The question addressed here is what pressure gives Cu (fcc) a linear thermal expansion coefficient at 300 K of 14.1 ×10⁻⁶/K, within 0.1 ×10⁻⁶/K. It is answered by a sequence of PBEsol calculations in VASP 6.6.1. Calculations are available only at the following settings: 0, 1.5, 3, 4.5 and 6 GPa.

The initial setting is 1.5 GPa, and the corresponding result is 13.4 ×10⁻⁶/K. The result lies below the target. To establish the direction of the trend, a second run is performed at 4.5 GPa, with the result 12.3 ×10⁻⁶/K. A straight line through the last two runs reaches the target at about -0.4 GPa. The nearest available setting is 0 GPa, which gives 14.1 ×10⁻⁶/K. This value meets the target of 14.1 ×10⁻⁶/K within the tolerance, which concludes the search.